**Dependence of the density of BaO2 (I4/mmm) on the strain along [001] under uniaxial stress**

The question here is which strain along [001] under uniaxial stress gives BaO2 (I4/mmm) a density of 5.55 g/cm³, within 0.01 g/cm³. It is answered by a series of PBEsol calculations in CP2K. Calculations are available only at the settings -0.75, 0, +0.75 and +1.5 %.

The first run, at 0 %, gives 5.58 g/cm³.

The value so far is too high. Since stretching a crystal usually lowers its density, the next run used +1.5 %, which gave 5.52 g/cm³.

The last two results, joined by a straight line, point to about +0.75 %. Since the nearest available setting is +0.75 %, the next run is made there. It gives 5.55 g/cm³.

Since this value is within the tolerance of the target value, no further runs are needed.